## Determination of the strain along [100] under uniaxial stress that gives Ti2N2O (Cmc2_1) the required mean nearest-neighbour distance

This section describes a search for the strain along [100] under uniaxial stress that brings the mean nearest-neighbour distance of Ti2N2O (Cmc2_1) to 1.8549 Å, within 0.0006 Å. All runs use PBE in Quantum ESPRESSO 7.5. Calculations are available only at the following settings: -4.5, -3, -1.5 and 0 %.

At -3 %, the starting point, the calculation returns 1.8474 Å. The present value is too low. As stretching a crystal usually moves its atoms apart, the appropriate next setting is -1.5 %. The calculation at this setting gives 1.8512 Å. A straight line through the last two runs reaches the target at about 0.0 %. The nearest available setting is 0 %, which gives 1.8553 Å. This result is within the tolerance, and the search ends after three runs.